# Picking a crystal from crystals of four elements by its longitudinal speed of sound

Calculations with PBE in Quantum ESPRESSO 7.5, one candidate at a time, are used to find which of 13 crystals of four elements has a longitudinal speed of sound of 8.485 km/s, allowing 0.200 km/s. Each candidate comes with a known mean atomic mass, collected in the table below.

| candidate | structure | mean atomic mass (u) |
|---|---|---|
| Sr6SnPbO2 | Fm-3m | 88 |
| Ba2TiPbO6 | Fm-3m | 63 |
| Y2ScInN4 | C2/m | 49 |
| La6AlInN2 | Fm-3m | 100 |
| MgZn4CdO6 | Cm | 41 |
| Al4SbAs2P | Cm | 51 |
| SrTi2PbO6 | Fm-3m | 49 |
| Sr6BiAsN2 | Fm-3m | 84 |
| Sc2AlInN4 | Cmmm | 36 |
| Zn4SiSnO8 | F-43m | 38 |
| YSc2GaN4 | P4/mmm | 38 |
| NaSiGeN3 | Cm | 28 |
| Cd3HgSeS3 | P3m1 | 89 |

Earlier results for crystals of four elements offer a useful guide: among them, a higher mean atomic mass mostly goes with a lower longitudinal speed of sound. That pattern shapes the choice of which candidate to try. For Sr6SnPbO2, the first crystal tried, the result is 4.122 km/s. Since the value is below the target, the search moves to a crystal with a lower mean atomic mass, namely NaSiGeN3 (28 u), which gives 8.551 km/s. The result sits close enough to the target to settle the matter, and the search ends with this crystal after two runs.